Using MACE-MPA-0+D3(BJ) in MACE, I searched for the biaxial strain in the (10-10) plane at which the calculated mean nearest-neighbour distance of MgZn5O6 (R3) equals 1.978 Å to within 0.002 Å. Calculations can be carried out only at the following settings: -3, -1.5, 0, +1.5 and +3 %.

My first run used -1.5 % and gave a value of 1.973 Å.

It is known that stretching a crystal usually moves its atoms apart. As my value so far was too low, I moved to 0 %, where the calculation gave 1.981 Å. For the adjacent settings -1.5 % and 0 %, the results enclose 1.978 Å but remain outside the tolerance. I found the closest agreement for 0 %, with 1.981 Å. Linear interpolation between -1.5 % and 0 % suggests that the target corresponds to about -0.6 %.